We search 12 crystals of space group R3m for one whose minimum optical phonon frequency equals 17 cm⁻¹ within 3 cm⁻¹. Each candidate requires a calculation with PET-OMAD-S, carried out in UPET.

For each candidate, the volume per atom has already been calculated. These values are collected in the following table.

```
candidate     volume per atom (Å³)
NbSnC2                      14.987
Ge11Sn3                     25.249
Zn2Hg2Te3Se                 29.831
AuSbTe2                     26.337
GaSbP6                      18.842
MgGeSbP                     26.273
Si3Sn2Pb3                   30.803
Mg2Zn3Te3Se2                27.404
CdSnN2                      15.699
Al4SbAs2P                   23.647
ZnCdAsCl                    25.533
NaYAsBr                     26.460
```

The choice is guided by earlier results for crystals of space group R3m, which show that those with a larger volume per atom mostly have a lower minimum optical phonon frequency.

1. The calculation for Al4SbAs2P, the first candidate, yields 47 cm⁻¹.
2. Since the value lies above the target, Zn2Hg2Te3Se follows, with its larger volume per atom of 29.831 Å³. It yields 18 cm⁻¹.

This agrees with the target of 17 cm⁻¹ within the tolerance, which identifies the crystal sought after two runs.